Target: a maximum zone-centre phonon frequency without LO shift of 415.27 cm⁻¹, within 10.00 cm⁻¹, among 12 crystals of space group I-4m2. Candidates are computed one by one using MACE-MPA-0 in MACE.

Below are the mean nearest-neighbour distances of the candidates, as found in earlier calculations.

```
candidate    mean nearest-neighbour distance (Å)
Ti3NiPt2Ge3                                2.530
Fe2CoNi                                    2.492
MgGaCu2                                    2.695
ScGeSbSe4                                  2.757
GaPbBiTe4                                  2.964
Sc2GeTe4                                   2.920
Zr2TiSiO8                                  1.804
In3Sb2As                                   2.783
Si9Pb                                      2.403
TaAl2Ir                                    2.764
Mg3SeS2                                    2.504
InGeSbS4                                   2.609
```

Earlier results for crystals of space group I-4m2 show that those with a larger mean nearest-neighbour distance mostly have a lower maximum zone-centre phonon frequency without LO shift, which guides the choice. The search begins with InGeSbS4, at 267.75 cm⁻¹. Too low. Next is Fe2CoNi, with the smaller mean nearest-neighbour distance of 2.492 Å, giving 241.16 cm⁻¹. Fe2CoNi took the value further from the target despite its mean nearest-neighbour distance, so the rule of thumb has limits here. We continue. Since the value is too low, we pick Si9Pb with its smaller mean nearest-neighbour distance (2.403 Å) and obtain 412.87 cm⁻¹. The result is within tolerance, so this is the crystal sought, and the search ends after three runs.